Calculations with PBEsol, run in VASP 6.6.1, were set up to find the biaxial strain in the (010) plane at which the mean nearest-neighbour distance of CaZn3O4 (Amm2) reached 1.9677 Å, give or take 0.0020 Å. Only a fixed set of settings was available for the simulations: -2, -1, 0, +1 and +2 %.

Starting at 0 %, the calculation returned 1.9822 Å.

With the current value too high, the search drew on a basic fact: stretching a crystal usually moves its atoms apart. Following it, the next run was made at −2 % and gave 1.9674 Å. With that, the target of 1.9677 Å was met, and the search stopped.